We have 8 crystals of the WC type and want one whose elastic constant C33 is 245.0 GPa, plus or minus 3.0 GPa. One candidate at a time, we calculate it with EAM in LAMMPS. The table below lists the volume per atom for every candidate, taken from earlier calculations.

| candidate | volume per atom (Å³) |
|---|---|
| NiAg | 14.54 |
| NiPd | 13.27 |
| TaCu | 14.31 |
| CoPt | 12.69 |
| CoCu | 11.49 |
| CoAg | 14.28 |
| FePd | 13.31 |
| CuAg | 14.92 |

For crystals of the WC type, the volume per atom and the elastic constant C33 have mostly moved in opposite directions in earlier results: a larger volume per atom, a lower elastic constant C33. That tells us where to look next. The first candidate is NiAg, which gives 201.5 GPa. We're under the target, so the next candidate should have a smaller volume per atom. FePd has 13.31 Å³, and it comes out at 229.0 GPa. A linear estimate from the last two results points to a volume per atom of roughly 12.59 Å³. So we take CoPt, whose volume per atom is 12.69 Å³, and get 311.6 GPa. Fitting a straight line through the last two results gives a volume per atom near 13.19 Å³. We pick NiPd, at 13.27 Å³, the nearest one left, and get 245.5 GPa. So this crystal is the match, and the search ends after four runs.